## Dependence of the transverse strain of ZnCdSeS (Pm) on strain along [010] under uniaxial stress

The aim is to find the strain along [010] under uniaxial stress at which ZnCdSeS (Pm) has a transverse strain of −0.4 % within 0.1 %, using PET-OMAD-S+D3(BJ) calculations in UPET. Runs are available only at -2, -1, +1 and +2 %.

The search starts at −1 %, where the value is 0.3 %.

The result so far is too high. Since a crystal that is stretched in one direction usually shrinks across it, the next run uses +1 %, which gives −0.3 %. This meets the target of −0.4 % within the allowed deviation. No further runs are needed.